We searched 12 crystals of space group I-4 for a density of 3.983 g/cm³ within 0.100 g/cm³, running PET-MAD-S 1.6+D3(BJ) in UPET on one candidate at a time.

For guidance, the mean atomic mass was already available for every candidate, as listed.

```
candidate  mean atomic mass (u)
GeSnS4                    53.26
Al5AsP4                   33.37
AlGa4Sb5                  91.47
AlAsO4                    27.65
ZnGePbSe4                 94.44
CsAs4F13                  37.75
AlAsS4                    38.36
Ga2CdS4                   54.30
Mg2SiSnN4                 31.43
Cu2ZnSnS4                 54.93
ZnIn2Se4                  87.27
Ga4SbAsP2                 67.19
```

Among crystals of space group I-4, earlier results had shown that the density was mostly higher where the mean atomic mass was higher. We used this to pick candidates. The first candidate was CsAs4F13, with a density of 3.829 g/cm³. This was too low, so the next candidate had a higher mean atomic mass: AlAsS4, at 38.36 u. It gave 2.721 g/cm³. The step to AlAsS4 led away from the target, against expectation, so the mean atomic mass did not tell the whole story. The search continued. To bring the value up, we picked Ga4SbAsP2, with a higher mean atomic mass of 67.19 u, and obtained 4.975 g/cm³. From a straight line through the two latest results, the target lay near a mean atomic mass of 54.50 u. We took Ga2CdS4, at 54.30 u, and obtained 4.039 g/cm³. With this result the crystal was identified, and the search was complete.